The task is to find the share of Ge replaced by Si at which Ge3Sn3N8 (Imm2) has a band gap of 1.15 eV, to within 0.05 eV. The calculations use PBEsol in the unnamed plane-wave code. The available settings are 0, 33.3, 66.7 and 100 %, and no others can be used for a run.

At 100 %, the starting point, the result is 1.48 eV. The first run used a setting at one end of the range, and its value came out too high. That leaves only settings on one side, so the next run uses 66.7 %, which gives 1.13 eV. With this, we are within the tolerance of the target, and no further runs are needed.